The question here is which biaxial strain in the (0001) plane gives WS2 (P6_3/mmc) a band gap of 1.421 eV, within 0.009 eV. We calculate the band gap with G0W0@PBE, using ABINIT. We first relax all structures with PBE+D3(BJ) and then carry out the calculations on them. Our runs are limited to the settings -2.4, -1.2, 0 and +2.4 %.

The first run, at 0 %, gives 1.368 eV. This is too low, and one run does not show which way to move, so we make a second run at -1.2 %. It gives 1.387 eV.

Drawing a straight line through the last two results, we place the target at about -3.3 %. At -2.4 %, the nearest setting we can use, the result is 1.417 eV. The result falls within the tolerance, so no further run is needed.

The following table summarises each run of this search in the order it takes place.

```
strain (%),band gap (eV)
0,1.368
-1.2,1.387
-2.4,1.417
```